Screening titanium-doped crystals that contain zirconium for a chosen change in volume per atom

Among 11 titanium-doped crystals that contain zirconium, one with a change in volume per atom of −0.7 %, within 0.1 %, is sought. Candidates are calculated one at a time with PBEsol in Quantum ESPRESSO. For each candidate, the distance to the site's neighbours is known from earlier calculations:

| candidate | crystal structure | defect | mean distance to neighbours (Å) |
|---|---|---|---|
| Zr3HfO8 | Amm2 | Ti-doped, cell of 24 atoms | 1.876 |
| ZrO2 | P4_2/nmc | Ti-doped, cell of 24 atoms | 1.874 |
| ZrHfO4 | P-4m2 | Ti-doped, cell of 24 atoms | 1.879 |
| ZrHfN2 | P-6m2 | Ti-doped, cell of 36 atoms | 2.221 |
| ZrN | rock salt | Ti-doped, cell of 32 atoms | 2.222 |
| ZrZnNi4 | F-43m | Ti-doped, cell of 24 atoms | 2.753 |
| ZrCdP2 | P3m1 | Ti-doped, cell of 36 atoms | 2.545 |
| ZrHf3O8 | P-42m | Ti-doped, cell of 24 atoms | 1.879 |
| ZrHfSi2S2 | P4mm | Ti-doped, cell of 24 atoms | 2.664 |
| Zr | hcp | Ti-doped, cell of 36 atoms | 3.124 |
| ZrHfC2 | P4/mmm | Ti-doped, cell of 32 atoms | 2.259 |

Earlier results for titanium-doped crystals that contain zirconium show that those with a larger distance to the site's neighbours mostly have a larger change in volume per atom. This guides the choice.

The first candidate is Ti-doped ZrO2, with a change in volume per atom of −1.7 %.

That is too low, so a crystal with a larger distance to the site's neighbours comes next: Ti-doped Zr, with 3.124 Å. It gives −0.7 %.

This crystal is the one looked for, found after two runs.